Here we want to know what biaxial strain in the (100) plane brings the band gap of SrSnO3 (I4/mcm) to 1.228 eV, within a tolerance of 0.030 eV. Each step is a calculation with LDA using SIESTA. Before these calculations, the crystal structures had been relaxed with r2SCAN. Keep in mind that runs can only be done at the following settings: -3, -1.5, 0, +1.5 and +3 %.

Starting at 0 %, the result is 1.557 eV.

Too high so far. One run is not enough to tell the direction, so the next calculation is at +3 %, giving 1.242 eV.

Since this lies within the tolerance, no further runs are needed.